The task is to find the pressure at which Cd2SeS (P3m1) has a change in volume per atom of -2.48 %, allowing a deviation of 0.10 %. To do so, we perform calculations with PBEsol in VASP. The available settings are limited to 0.5, 1, 1.5 and 2 GPa, and the answer must be sought among these.

A first calculation is made at 0.5 GPa. The result is -0.85 %. Since the first run sat at the edge of the available settings and its value was too high, the remaining settings all lie on one side. Of these, 1 GPa is tried next and gives -1.67 %. If we draw a straight line through the last two runs, it meets the target at roughly 1.49 GPa. We therefore take the nearest available setting, 1.5 GPa, and obtain -2.46 %. The result meets the target of -2.48 % within the tolerance, and no further runs are needed.